Calculations with r2SCAN in VASP are used to find out at which biaxial strain in the (001) plane the minimum direct gap of Si2GeC (I-42d) equals 0.596 eV, within 0.020 eV. Only the following settings are available for runs: -1, 0, +1 and +2 %.

At 0 %, the starting point, the result is 0.746 eV.

We are above the target and do not yet know in which direction the value falls, so a second run is made at +1 %. It yields 0.590 eV. This result is close enough to the target of 0.596 eV, and we stop here after two runs.